Among 12 crystals of two elements we look for a crystal whose heat capacity at 300 K is 23.9 J/(K·mol of atoms) to within 0.2 J/(K·mol of atoms). Each candidate is calculated separately with r2SCAN, using VASP.

The mean atomic mass of each candidate is already known and listed below.

\begin{tabular}{lrr}
\hline
candidate & structure & mean atomic mass (u) \\
\hline
TiSi & Cmcm & 37.98 \\
Au3Rh & Cu3Au type & 173.45 \\
NbMo & Cmmm & 94.43 \\
SnO2 & Pa-3 & 50.24 \\
TaMo & Cmmm & 138.45 \\
CoSi & C2/m & 43.51 \\
VAl & Cmmm & 38.96 \\
Ga2Pd & antifluorite & 81.96 \\
WMo & Cmmm & 139.90 \\
GaAs & zinc blende & 72.32 \\
VMo & Cmmm & 73.45 \\
GaN & zinc blende & 41.87 \\
\hline
\end{tabular}

The choice is guided by a trend seen in earlier results for crystals of two elements: where the mean atomic mass is higher, the heat capacity at 300 K is mostly higher. For SnO2, chosen first, the result is 18.5 J/(K·mol of atoms). The last value is too low. Choosing a higher mean atomic mass leads to WMo, with a mean atomic mass of 139.90 u, which gives 23.9 J/(K·mol of atoms). Its result lies within the tolerance, so this is the crystal that was looked for.